Which of the 11 crystals that contain sodium reaches a minimum direct gap of 6.5 eV, within 0.2 eV? We answer this by calculating candidates one at a time with HSE06 in VASP. We did not relax the structures with the same method. They had been relaxed with PBEsol before these calculations. The mean atomic mass is already known for each candidate and is listed in the table below.

```
candidate	structure	mean atomic mass (u)
Na2O	antifluorite	20.66
NaSn2BiO6	P4/mmm	56.54
NaLaS2	R-3m	56.51
Cs2NaScCl6	Fm-3m	54.65
Na2HgSiTeSe3	Cm	79.90
Na2CuBr3	P-3m1	58.21
Cs2NaScF6	Fm-3m	44.78
NaScO2	R-3m	24.99
NaCdSb	P4/nmm	85.72
Cs2NaYBr6	Fm-3m	85.71
Cs2NaSbCl6	Fm-3m	62.33
```

We let earlier results guide the search. For crystals that contain sodium, those with a higher mean atomic mass have mostly shown a smaller minimum direct gap.

For the first candidate, Na2CuBr3, the result is 3.2 eV. That is too low, so the next candidate should have a lower mean atomic mass. We chose NaScO2, whose mean atomic mass is 24.99 u, and it gives 6.6 eV. This crystal meets the target within the tolerance, so no further candidates were needed after two runs.